At what biaxial strain in the (110) plane does the density of Rb2CaH4 (I4/mmm) come to 2.460 g/cm³, within 0.008 g/cm³? Calculations with PET-MAD-S 1.6 in UPET 0.3.1 answer this. The available settings are limited to -3, -2, -1 and 0 %.

We start at -3 % and get 2.525 g/cm³. Our current value is too high, and stretching a crystal usually lowers its density. The search therefore moves to -1 %, which gives 2.446 g/cm³.

At -3 % we are on one side of the target and at -1 % on the other. A run at -2 %, between the two, gives 2.485 g/cm³. No setting reaches the target. The settings -2 % and -1 % are neighbours, and the target of 2.460 g/cm³ lies between their results, but neither result is within the tolerance. The closer one is -1 %, with 2.446 g/cm³. A straight line between the two results would reach the target at about -1.4 %.